This search looks for a crystal with an electron affinity of 2.10 eV, within 0.10 eV, among 12 films that contain oxygen. Each candidate is calculated separately with BLYP as implemented in SIESTA 5.4.2. Geometries were taken from a prior relaxation with PBE.

The band gap of each candidate is known from earlier calculations and is listed below.

```json
[
  {"candidate": "Lu2Si2O7(110)", "crystal structure": "C2/m", "film": "5.3 Å", "band gap (eV)": 3.5},
  {"candidate": "TiSiO4(100)", "crystal structure": "Cmmm", "film": "15.7 Å", "band gap (eV)": 0.9},
  {"candidate": "Li2NbBiO6(11-20)", "crystal structure": "R-3", "film": "5.3 Å", "band gap (eV)": 1.0},
  {"candidate": "LaAsO3(001)", "crystal structure": "P2_1/m", "film": "6.1 Å", "band gap (eV)": 3.2},
  {"candidate": "AlGaO3(100)", "crystal structure": "–", "film": "12 Å, Al at the surface", "band gap (eV)": 3.0},
  {"candidate": "MgV2O6(010)", "crystal structure": "C2/m", "film": "3.5 Å", "band gap (eV)": 2.4},
  {"candidate": "AlGa2InO6(100)", "crystal structure": "–", "film": "12 Å, In at the surface", "band gap (eV)": 2.3},
  {"candidate": "YAlO3(11-20)", "crystal structure": "R-3c", "film": "10.6 Å", "band gap (eV)": 4.1},
  {"candidate": "Li2ZrO3(010)", "crystal structure": "C2/c", "film": "9.1 Å", "band gap (eV)": 3.0},
  {"candidate": "SiO2(110)", "crystal structure": "C222_1", "film": "4.4 Å", "band gap (eV)": 5.6},
  {"candidate": "YTaO4(010)", "crystal structure": "C2/c", "film": "16.6 Å", "band gap (eV)": 3.5},
  {"candidate": "MgAlGaO4(11-20)", "crystal structure": "R3m", "film": "7.9 Å", "band gap (eV)": 2.4}
]
```

Within films that contain oxygen, earlier results associate a larger band gap mostly with a smaller electron affinity, which guides the choice.

AlGa2InO6(100) is calculated first. Its electron affinity is 4.16 eV. Since the value exceeds the target, the search moves to a larger band gap and takes YAlO3(11-20) (4.1 eV). Its result is 2.02 eV. This lies within the tolerance, which identifies this crystal as the one sought.